Adjustment of strain along [11-20] under uniaxial stress to meet a volume per atom specification for Zr6Al2Co (P-62m)

To find the strain along [11-20] under uniaxial stress that brings the volume per atom of Zr6Al2Co (P-62m) to 20.347 Å³ (within 0.020 Å³), a series of PET-OMat-S calculations was run in UPET. Only the following settings can be checked: 0, +1.5, +3 and +4.5 %.

The first run, at 0 %, gives 20.240 Å³.

At this stage the value is too low. Given that stretching a crystal usually gives it more volume, +3 % is the setting to try. It returns 20.475 Å³.

Drawing a straight line through the last two results puts the target near +1.4 %. At +1.5 %, the nearest setting available, the result is 20.356 Å³.

That is within tolerance of the target, so the search stops here.